The target is a birefringence of -0.23 ± 0.01 for ZrO2 (P4_2/nmc). The biaxial strain in the (001) plane is varied and each setting is evaluated with PBE in the unnamed plane-wave code. Calculations are available only at the following settings: -3, -1.5, 0, +1.5 and +3 %.

At 0 %, the initial calculation yields -0.16. Since the value is too high and its dependence on the setting is unknown, a second point at -1.5 % is calculated: -0.12. Taking the last two results as linear gives about +2.6 % for the target. The nearest available setting is +3 %, with -0.23. The target of -0.23 is thus reached within tolerance after three runs.